The search covers 9 crystals that contain scandium, looking for one with a formation energy of -2.2589 eV/atom, within 0.0500 eV/atom. Each candidate is calculated separately with PBEsol in GPAW 26.7.0.

Earlier calculations supply one number per candidate, the volume per atom:

| candidate | structure | volume per atom (Å³) |
|---|---|---|
| Sc2GaPt8Sb | R3m | 17.368 |
| ScAuP | P-62m | 16.908 |
| LuScAl2Se6 | P2_1/c | 22.651 |
| ScAsO4 | I4_1/amd | 11.593 |
| NaSc2AgSe4 | P4/mmm | 20.669 |
| ScPbBiTe4 | I-4m2 | 33.367 |
| Sc2AlGaAs4 | Amm2 | 25.413 |
| ScVAlAs | Pmn2_1 | 16.291 |
| ScInO3 | cubic perovskite | 12.844 |

Among crystals that contain scandium, a larger volume per atom has mostly gone with a higher formation energy in earlier results, and the search uses this to pick candidates. The search starts with LuScAl2Se6, whose formation energy turns out to be -1.1430 eV/atom. Since the result is too high, the search turns to ScAsO4, whose volume per atom is smaller at 11.593 Å³. Its result is -2.2828 eV/atom. The value lies within the tolerance, which makes this crystal the answer to the search.